The target is a mean nearest-neighbour distance of 2.485 Å (within 0.005 Å) for AlAs (zinc blende). Calculations with PBE in VASP 6.6.1 locate the required share of As replaced by P. We considered exclusively the values 0, 25, 50, 75 and 100 %.

At 25 %, the initial calculation yields 2.434 Å.

The value falls short of the target. Since a single run gives no direction, we try 75 % next, obtaining 2.401 Å.

Going back the other way to 0 % gives 2.482 Å.

Agreement with the target of 2.485 Å is within the tolerance, which concludes the search after three runs.